At which strain along [0001] under uniaxial stress does the band gap of MgZnO2 (R-3m) reach 4.65 eV, within 0.01 eV? This was determined with G0W0@PBEsol calculations in VASP. Prior to computing the properties, each structure was relaxed with PBEsol. Runs are restricted to -3, -2, -1 and 0 %.

At 0 %, the initial value is 4.56 eV. The first run was made at one end of the available range, and its result was too low. Only settings on one side of it therefore remain, and the next run uses -2 %, which gives 4.69 eV. A straight line through the last two runs reaches the target at about -1.4 %. The nearest available setting is -1 %, which gives 4.63 eV. No available setting meets the target. Between the neighbouring settings -2 % and -1 % the results bracket 4.65 eV, but both lie outside the tolerance. Linear interpolation gives about -1.3 % for the target, and the closest result is that of -1 %, at 4.63 eV.

Below, the complete set of runs described in this section is given in the sequence in which they were made.

\begin{tabular}{lr}
\hline
strain (\%) & band gap (eV) \\
\hline
0 & 4.56 \\
-2 & 4.69 \\
-1 & 4.63 \\
\hline
\end{tabular}